# Target ionisation energy: a search over sheets that contain antimony

Target: an ionisation energy of 5.245 eV, within 0.050 eV. Candidates: 15 sheets that contain antimony. Each is calculated with r2SCAN in the unnamed code, one at a time. The following table gives the band gap of every candidate. The values come from earlier calculations.

```
candidate     band gap (eV)
Bi2Sb4Te6Se3          0.833
Sn3BiSb5Te12          0.816
BiSbTeS2              1.414
Bi5SbTe9              1.096
Bi2Sb4Te9             0.953
Bi2Sb4Se9             0.779
MnSb2F12              2.893
BiSb3Te4Se2           0.883
Bi2Sb2Te4SeS          0.980
In2Sb4Te9             0.297
Bi5SbTe2Se7           1.049
Pb3BiSb5Te12          1.058
Ge3BiSb5Te12          0.914
Bi2Sb4TeSe8           0.819
Ga2Sb4Te9             0.464
```

Earlier results for sheets that contain antimony show that those with a larger band gap mostly have a higher ionisation energy. This guides the choice.

The first candidate is Ge3BiSb5Te12. Its ionisation energy comes out at 5.066 eV. The result falls short of the target. We move to Bi5SbTe2Se7, with a larger band gap of 1.049 eV, and get 5.935 eV. Too high. Next is Bi2Sb4Te9, whose band gap is smaller at 0.953 eV. The result is 5.246 eV. The result for Bi2Sb4Te9, 5.246 eV, lies within tolerance of the target. The search ends here.